At which biaxial strain in the (0001) plane does the in-plane stress of Co9Mo (P-6m2) reach 6.507 GPa, within 0.800 GPa? We answer this with PBEsol calculations in the unnamed code. You can only run the calculation at the following settings: -1.6, -0.8, +0.8 and +1.6 %.

At -0.8 %, the first calculation gives -3.854 GPa.
So far the value is too low. Since more stretching needs more tensile stress, the next run uses +1.6 %, which gives 6.997 GPa.
This lies within the tolerance of the target, so no further runs are needed.
For exactly 6.507 GPa, interpolating between the runs gives a setting of about +1.492 %.